For 10 crystals of space group P4_2/mnm, the aim is to find one with a density of 5.3 g/cm³ (tolerance 0.1 g/cm³). The density was obtained one candidate at a time, using CHGNet 0.3.0 in the chgnet package.

The known values of mean atomic mass for all candidates are given in the following table.

| candidate | mean atomic mass (u) |
|---|---|
| SiO2 | 20 |
| MgO | 20 |
| MoO2 | 43 |
| GeO2 | 35 |
| SnO2 | 50 |
| MgTa2O6 | 54 |
| In2MoO6 | 47 |
| Al2MoO6 | 27 |
| HfO2 | 70 |
| ZnO | 41 |

For crystals of space group P4_2/mnm, earlier results show that a higher mean atomic mass mostly goes with a higher density. This was used to guide the choice. SnO2 was calculated first and gives 6.6 g/cm³. Too high a value is obtained, so the search moves to a lower mean atomic mass. ZnO, at 41 u, gives 5.2 g/cm³. This crystal is thus the one that was sought, found after two runs.